### Searching crystals that contain vanadium for a target density

The target is a density of 6.279 g/cm³ with a tolerance of 0.300 g/cm³, among 11 crystals that contain vanadium. Calculations use LDA in VASP 6.6.1, one candidate at a time. The table lists the known mean atomic mass of every candidate.

```
candidate  structure  mean atomic mass (u)
TiVSi2          Pmmm                 38.74
TaVN            P3m1                 81.97
VB              Cmcm                 30.88
TiVRu2       Heusler                 75.24
V2O5          I4/mmm                 25.98
Nb3VO8          C222                 38.14
TaVGe         P4/nmm                101.51
V2CdCuO7          C2                 35.44
TiVSi4          F222                 35.19
VMoSi2          Pmmm                 50.77
VAuC2O6          R-3                 36.79
```

Earlier calculations on crystals that contain vanadium show mean atomic masses and densities rising mostly together: a higher mean atomic mass tends to come with a higher density. The search relies on this. For TiVSi2, the first candidate, the calculated density is 4.923 g/cm³. To raise the value, the next choice has a higher mean atomic mass: VMoSi2, with 50.77 u, giving 6.407 g/cm³. This crystal is the one that was looked for, so the search ends after two runs.